We search for the biaxial strain in the (010) plane that sets the band gap of Sc4InN5 (Immm) to 0.632 eV within 0.005 eV. Each run uses PBE in VASP. Calculations are available only at -0.8, 0, +0.8 and +1.6 %.

At 0 %, the first calculation yields 0.603 eV.

This value is too low. One run does not show the direction, so we try +1.6 %. It gives 0.536 eV.

The last two runs define a straight line. This line meets the target at about -0.69 %. We use -0.8 %, the nearest available setting, and obtain 0.632 eV.

The target, 0.632 eV, is thus met within the tolerance. In total the search took three runs.